This section determines the pressure at which the lattice parameter a of Ti3VN4 (Pm-3m) reaches 4.174 Å, within 0.002 Å. The question is answered by calculations with MACE-MPA-0 in MACE 0.3.16. For this purpose, computations are limited to the values 0, 2.5, 5 and 10 GPa.

The search begins at 0 GPa, where the result is 4.198 Å. It is known that pressure usually shortens the lattice parameters. As the value at this stage is too high, the search proceeds to 5 GPa, which gives 4.173 Å. The result is therefore close enough to the target of 4.174 Å, and the search ends after two runs.